# Biaxial strain in the (001) plane and the density of GeSnO2 (P4/nmm)

At which biaxial strain in the (001) plane does the density of GeSnO2 (P4/nmm) reach 6.51 g/cm³, within 0.03 g/cm³? This is answered by calculations with LDA in CP2K 2026.2. Calculations are available only at the following settings: -3, -1.5, 0, +1.5 and +3 %.

At +1.5 %, the starting point, the result is 6.09 g/cm³. Result so far: too low. Physical basis for the next step: stretching a crystal usually lowers its density. Next setting: −1.5 %, giving 6.36 g/cm³. A linear estimate gives about −3.2 %. The next run uses the nearest available setting, −3 %, and yields 6.50 g/cm³. The result lies within the tolerance of the target value, and the search stops after three runs.